## Finding the biaxial strain in the (100) plane that gives ZrTi2N2O (I4mm) a chosen mean nearest-neighbour distance

For ZrTi2N2O (I4mm), the question is which biaxial strain in the (100) plane brings the mean nearest-neighbour distance to 2.113 Å within 0.001 Å. Calculations with r2SCAN in the unnamed code were used to find out. Because the available runs cover just 0, +0.5, +1 and +1.5 %, the question can only be answered to the resolution of these settings.

A first run was made at +1.5 %, and the result is 2.121 Å. It is known that stretching a crystal usually moves its atoms apart. As the result up to this point was too high, this pointed towards +1 %, which gave 2.118 Å. A linear estimate based on the last two runs gives about +0.17 %. The nearest available setting is 0 %, and there the result is 2.108 Å. A linear estimate from the last two runs puts the target at roughly +0.50 %, so the next run was at +0.5 %, the closest setting available. It gives 2.113 Å. Since this is within the tolerance, the search stopped at this point, having taken four runs.